**Tuning the strain normal to the plane of CaBr2 (Pnnm) by biaxial strain in the (100) plane**

For CaBr2 (Pnnm), at which biaxial strain in the (100) plane does the strain normal to the plane come to −2.56 % within 0.30 %? This is settled by vdW-DF-cx calculations in SIESTA. Worth bearing in mind that runs are limited to -2.4, -1.2, +1.2 and +2.4 %.

At +1.2 % the calculation returns −1.33 %.

+2.4 % was chosen next because a crystal that is stretched in a plane usually gets thinner across it and the last value was too high. It comes out at −2.74 %. That is within the tolerance of the target, so the search stops here after two runs.